**Crystals that contain magnesium: locating a crystal with a chosen elastic constant C12**

We look among 13 crystals that contain magnesium for one with an elastic constant C12 of 27.3 GPa, within 3.0 GPa. The elastic constant C12 is calculated for one candidate at a time, with MACE-MPA-0 in MACE 0.3.16. Earlier calculations give the formation energy of each candidate:

```
candidate    structure  formation energy (eV/atom)
La2MgGeO6       P4/mmm                      -2.888
Mg3Te2Se          P3m1                      -1.001
Mg3ZnSn2O8        R-3m                      -2.182
Mg2AlCuS4        I-42m                      -1.109
MgCd2SeS2         P3m1                      -0.860
MgZnTe2            R3m                      -0.686
MgAl3GaCdO8        R3m                      -2.629
Mg4BeSe5           I-4                      -1.143
La2MgHfO6           R3                      -3.507
Li6MgO4         P6_3mc                      -1.948
MgZr2N3Cl       P4/mmm                      -1.473
MgSiAs2          I-42d                      -0.308
Mg2ZnCu3          R-3m                      -0.176
```

In earlier results for crystals that contain magnesium, a lower elastic constant C12 mostly comes with a higher formation energy. Candidates are chosen with this in mind.

A first calculation, for La2MgGeO6, gives 90.3 GPa. Too high, so a crystal with a higher formation energy is tried: MgZnTe2, at -0.686 eV/atom, which gives 29.2 GPa. This is the crystal sought. In total, two runs were made.